## Finding the biaxial strain in the (111) plane at which ReO3 (ReO3 type) reached a chosen volume per atom

The question was at which biaxial strain in the (111) plane ReO3 (ReO3 type) would have a volume per atom of 12.827 Å³, to within 0.020 Å³. Calculations with PBEsol in the unnamed plane-wave code were used to answer it. For this question, the available settings were -3, -2, -1 and 0 %, and each run used one of these values.

At 0 %, the first calculation gave 13.150 Å³.

At this point the value was too high. From physics, stretching a crystal usually gives it more volume. Following this, -2 % was run next and gave 12.935 Å³.

The last two runs, joined by a straight line, pointed to about -3.0 %. Since the nearest available setting was -3 %, the run was made there. It gave 12.823 Å³.

As this was close enough to 12.827 Å³, the search was finished.

Every calculation mentioned so far is shown in the table below, listed in the order in which it was run.

| strain (%) | volume per atom (Å³) |
|---|---|
| 0 | 13.150 |
| -2 | 12.935 |
| -3 | 12.823 |